### Determination of the biaxial strain in the (0001) plane that yields a prescribed in-plane stress in SrMgSe2 (R-3m)

The biaxial strain in the (0001) plane at which the in-plane stress of SrMgSe2 (R-3m) reaches -1.55 GPa, within 0.10 GPa, is sought here by calculations with PBEsol in VASP. The settings considered here are restricted to -1.5, -0.75, +0.75 and +1.5 %.

A first calculation at +0.75 % gives 0.72 GPa.

It is known that more stretching needs more tensile stress. With the current value too high, the calculation was therefore repeated at -0.75 %, which yielded -0.76 GPa.

From a straight line through the two most recent results, the target is expected at about -1.55 %. The run is made at -1.5 %, the nearest available setting, and gives -1.56 GPa.

The target is thus reached within the tolerance, and the search was completed after three runs.